One of 12 crystals of space group R3m is wanted with a density of states near the Fermi level of 0.31 states/eV per atom, within 0.05 states/eV per atom. Candidates are calculated one at a time with PBEsol, using the unnamed code. What earlier calculations tell us about the volume per atom of the candidates is summarised in this table.

| candidate | volume per atom (Å³) |
|---|---|
| AlGaPN | 15.16 |
| In2Au2SnSb | 24.30 |
| Cu4Ag3Pt | 13.94 |
| Li4ZnIn2Co | 15.20 |
| Zr3CN | 14.71 |
| CoNi2Pd2 | 12.30 |
| HfTaVC2 | 12.23 |
| TaPC2 | 11.53 |
| Co3Ni3Ir | 11.19 |
| Pt4Si3Ge | 15.01 |
| In2B3Sb5 | 23.12 |
| Ga2SbAs | 25.59 |

In earlier calculations on crystals of space group R3m, a larger volume per atom has mostly been accompanied by a lower density of states near the Fermi level, which gives the search a sensible direction.

1. For Li4ZnIn2Co, the first crystal tried, the result is 0.45 states/eV per atom.
2. The value lies above the target. A larger volume per atom is needed, and In2Au2SnSb, with 24.30 Å³, gives 0.34 states/eV per atom.

That is within the tolerance, so this crystal is the one the search was looking for, found after two runs.